The target was an ionisation energy of 3.79 eV, within 0.08 eV. The candidates were 10 films with (110) faces that contain nitrogen. I calculated one at a time, with r2SCAN in VASP 6.6.1. Below is what earlier calculations give for the mean nearest-neighbour distance of each candidate.

| candidate | crystal structure | film | mean nearest-neighbour distance (Å) |
|---|---|---|---|
| Al2Ga3N5(110) | – | 8 Å, Al at the surface | 1.9851 |
| CuSi2N3(110) | Cmc2_1 | 14.2 Å | 1.7411 |
| GaN(110) | rock salt | 13.4 Å | 2.0480 |
| YScInN3(110) | I4mm | 4.7 Å | 2.2269 |
| AlN(110) | zinc blende | 7.8 Å | 1.8360 |
| YN(110) | rock salt | 6.9 Å | 2.2323 |
| SiN2(110) | Pa-3 | 7.9 Å | 1.5974 |
| ScAlN2(110) | P4/mmm | 19.3 Å | 2.1105 |
| TaNO(110) | P2_1/c | 10.5 Å | 1.9884 |
| HfMoN2O2(110) | C2/m | 3.7 Å | 1.8979 |

Earlier results for films with (110) faces that contain nitrogen show that those with a larger mean nearest-neighbour distance mostly have a lower ionisation energy. I used that to pick the next candidate.

The first run was for TaNO(110). It gave an ionisation energy of 5.53 eV. The result was above the target. So I went to a larger mean nearest-neighbour distance and chose YScInN3(110) (2.2269 Å). That gave 3.65 eV. That is too low, so I picked a crystal with a smaller mean nearest-neighbour distance: ScAlN2(110), at 2.1105 Å. It gave 3.74 eV. This one fits, so I stopped here.